# Finding the biaxial strain in the (11-20) plane that gives Mg2TeS (P3m1) a chosen mean nearest-neighbour distance

The question here is at which biaxial strain in the (11-20) plane the mean nearest-neighbour distance of Mg2TeS (P3m1) reaches 2.541 Å, within 0.002 Å. We answer it with MACE-MPA-0+D3(BJ) calculations in MACE 0.3.16. Keep in mind that calculations can be run only at -2, -1, 0, +1 and +2 %, so the answer has to be one of these settings.

The search begins at 0 %, with a result of 2.532 Å.

The result so far is too low, and stretching a crystal usually moves its atoms apart. On that basis the search continues with +2 %, which returns 2.548 Å.

A straight line through the last two runs reaches the target at about +1.1 %. The nearest available setting is +1 %, which gives 2.540 Å.

The result lies within the tolerance, which completes the search after three runs.

The following table gathers the runs described so far, in the sequence in which they were made.

```
strain (%)  mean nearest-neighbour distance (Å)
0                                         2.532
2                                         2.548
1                                         2.540
```